The target is a defect formation energy of 1.295 eV, with a tolerance of 0.050 eV, among 11 hydrogen interstitials. Each candidate is calculated in turn with r2SCAN in VASP 6.6.1.

For each candidate, the maximum shift of a host atom is already known from earlier calculations:

| candidate | crystal structure | defect | max. shift of a host atom (Å) |
|---|---|---|---|
| Ru | hcp | H interstitial, cell of 37 atoms | 0.037 |
| Si2Ge | Imm2 | H interstitial, cell of 31 atoms | 0.457 |
| Ba3HfSn2O9 | P4/mmm | H interstitial, cell of 31 atoms | 0.302 |
| GaAlP2 | P3m1 | H interstitial, cell of 37 atoms | 0.468 |
| BaTiSi3O9 | P-6c2 | H interstitial, cell of 29 atoms | 0.300 |
| Al4As3P | P-43m | H interstitial, cell of 33 atoms | 0.498 |
| KH | rock salt | H interstitial, cell of 33 atoms | 1.143 |
| Hf2Ta3C5 | R-3m | H interstitial, cell of 31 atoms | 0.115 |
| AlAs | wurtzite | H interstitial, cell of 37 atoms | 0.452 |
| ZrNb3C2N2 | P3m1 | H interstitial, cell of 33 atoms | 0.053 |
| NaHS | P2_1/m | H interstitial, cell of 37 atoms | 0.362 |

For hydrogen interstitials, earlier results suggest that the defect formation energy is mostly higher where the maximum shift of a host atom is larger. Candidates are chosen with this in mind.

1. Starting with the H interstitial in Al4As3P, the calculation gives 2.123 eV.
2. Too high. The search turns to the H interstitial in ZrNb3C2N2, whose maximum shift of a host atom of 0.053 Å is smaller, and finds 0.826 eV.
3. A linear estimate from the last two results gives a maximum shift of a host atom of about 0.214 Å. With 0.300 Å, the H interstitial in BaTiSi3O9 is the closest of the remaining crystals, and it yields 1.571 eV.
4. A straight line through the last two results puts the target at a maximum shift of a host atom of about 0.208 Å. Of the remaining candidates, the H interstitial in Hf2Ta3C5 comes nearest (0.115 Å), and it gives 1.302 eV.

That is within the tolerance: the crystal sought is the H interstitial in Hf2Ta3C5, with 1.302 eV, found after four runs.